The search described below seeks the pressure at which CoBiSO2 (Pmm2) has a lattice parameter b of 4.262 Å, within 0.003 Å, with every run done with optB88-vdW in SIESTA. Runs are available at 0, 1.5, 3 and 4.5 GPa and at no other settings, which means the setting in question can only be one of these.

The initial run is made at 0 GPa and gives 4.276 Å.

It is known that pressure usually shortens the lattice parameters. With the current value too high, this pointed the search toward 1.5 GPa, and the run there gave 4.263 Å. Since the value is within the tolerance, the search ends at this run, having used two runs in total.